Out of 9 crystals of space group Cmcm, we want the one with a volume per atom of 10.5 Å³, within 0.7 Å³. Candidates are calculated in turn with PET-OMat-S, using UPET 0.3.1. Here is the mean atomic mass of every candidate, which we know beforehand.

| candidate | mean atomic mass (u) |
|---|---|
| Li2AgSb | 60.88 |
| CoHO2 | 22.98 |
| MgBi2 | 147.42 |
| NiCu2Sn | 76.12 |
| TaNbO5 | 50.55 |
| MgCrO4 | 23.38 |
| NdAl2Ni | 64.22 |
| CsCuO | 70.82 |
| Al2GaN3 | 27.62 |

We can use what is known for crystals of space group Cmcm. In earlier results, those with a higher mean atomic mass mostly had a larger volume per atom, so that is how we pick.

For CsCuO, the first candidate, the volume per atom is 26.8 Å³. Too high. We move to a lower mean atomic mass and take CoHO2, with 22.98 u, which gives 7.7 Å³. A linear estimate through the last two points suggests a mean atomic mass near 29.99 u. Al2GaN3, with 27.62 u, is the nearest candidate left, and it gives 10.5 Å³. This is the crystal we were after, found after three runs.